Which of 13 crystals that contain ruthenium has a transverse speed of sound of 2.08 km/s, within 0.07 km/s? Candidates are calculated one at a time with SevenNet-0 in SevenNet 0.13.0.

Earlier calculations give the mean nearest-neighbour distance of each candidate:

```
candidate  structure  mean nearest-neighbour distance (Å)
Al5Co3Ru2      P-6m2                                 2.59
FeRu            R-3m                                 2.54
Ni2Pt12Ru       I4/m                                 2.71
NbCo2Ru       P4/mmm                                 2.61
NiRuSi2       Pmn2_1                                 2.40
MnAl2Ru       P4/mmm                                 2.59
Ba2TiRuO6      Fm-3m                                 2.18
PtRhRu2         P3m1                                 2.69
Ba2RuSnO6     P4/mmm                                 2.22
Sr3ZrRuO7       I4mm                                 2.17
CoCuPtRu        P4mm                                 2.55
Ni3RuSi8        Cmmm                                 2.36
Ta5RuW4       P4/mmm                                 2.79
```

Within crystals that contain ruthenium, candidates with a larger mean nearest-neighbour distance have mostly shown a lower transverse speed of sound in earlier results, which directs the selection. Ba2TiRuO6 comes first and gives 3.33 km/s. Since the value is too high, the next candidate is NbCo2Ru, whose mean nearest-neighbour distance is larger (2.61 Å). Result: 2.38 km/s. To lower the result, Ni2Pt12Ru is tried, with a larger mean nearest-neighbour distance of 2.71 Å. It gives 1.58 km/s. The linear estimate from the last two results is a mean nearest-neighbour distance of about 2.65 Å. The closest candidate left is PtRhRu2, at 2.69 Å, which gives 1.90 km/s. After four runs, the search stops with no crystal found. The results and the guiding rule place the required mean nearest-neighbour distance between 2.61 Å and 2.69 Å. None of the remaining candidates lies there, and the nearest value obtained is 1.90 km/s, for PtRhRu2.